**Searching over biaxial strain in the (001) plane for a target mean nearest-neighbour distance in TlSbO2 (P4mm)**

Our question: at what biaxial strain in the (001) plane does the mean nearest-neighbour distance of TlSbO2 (P4mm) reach 2.219 Å, within 0.001 Å? We answer it with PBE+D3(BJ) calculations in CP2K. The available settings are -2.25, -1.5, -0.75 and 0 %. No values in between can be computed here.

We start at -1.5 %. The result is 2.223 Å. We are too high at the moment. Recall that stretching a crystal usually moves its atoms apart. This points us to -2.25 %, which gives 2.216 Å. The search ends without a match. Settings -2.25 % and -1.5 % are neighbours, and the target of 2.219 Å falls between their results. Neither result is close enough. The nearer one is -2.25 %, at 2.216 Å. Drawing a straight line between them, we would expect the target at about -1.93 %.